Dependence of the minimum direct gap of GaInO3 (C2/m) on pressure

The search described here concerns the pressure at which the minimum direct gap of GaInO3 (C2/m) attains 1.687 eV, allowing a deviation of 0.020 eV. It relies on calculations with LDA, run in SIESTA 5.4.2. Prior to these calculations, the structures were relaxed with PBE. For this purpose, computations are limited to the values 0, 2.5, 5 and 10 GPa.

At 0 GPa, the first run produces a value of 1.220 eV. At the limit of the range the value obtained was lower than required. The search therefore moves inward to 5 GPa, for which the calculation gives 1.466 eV. Drawing a straight line through the two most recent runs gives an estimate of about 9.5 GPa. Of the available settings, 10 GPa lies nearest, and the run there gives 1.679 eV. This value lies within the tolerance, and the search concludes.